Finding a target substitution energy among indium-doped crystals

We now ask which of 9 indium-doped crystals has a substitution energy of 0.48 eV, within 0.10 eV. The substitution energy is calculated with r2SCAN in VASP, one candidate at a time.

The table below summarizes the change in volume per atom of each candidate, taken from earlier calculations.

| candidate | crystal structure | defect | change in volume (%) |
|---|---|---|---|
| Si4GeSn2C5 | Pm | In-doped, cell of 24 atoms | -0.2 |
| Cr2HgS4 | spinel | In-doped, cell of 28 atoms | 0.5 |
| PbO2 | Pbcn | In-doped, cell of 24 atoms | 0.4 |
| ZrHfGe2O8 | I-4 | In-doped, cell of 24 atoms | 4.0 |
| SiGe3Sn2 | P3m1 | In-doped, cell of 24 atoms | -0.2 |
| Cr2CdO4 | spinel | In-doped, cell of 28 atoms | 0.6 |
| Hf2Ge | I4/mcm | In-doped, cell of 24 atoms | 2.0 |
| RbCdF3 | cubic perovskite | In-doped, cell of 35 atoms | 0.8 |
| ScTaSi2O8 | I-4m2 | In-doped, cell of 36 atoms | 5.5 |

Among indium-doped crystals, a larger change in volume per atom has mostly gone together with a higher substitution energy in earlier results. This helps us decide which candidate to try next.

1. The first candidate is In-doped Cr2HgS4, and its substitution energy comes out as -0.67 eV.
2. That lies below the target, so we look for a larger change in volume per atom. The choice is In-doped RbCdF3, whose change in volume per atom is 0.8 %, and the result is 0.54 eV.

In-doped RbCdF3 meets the target with 0.54 eV, against 0.48 eV, after two runs.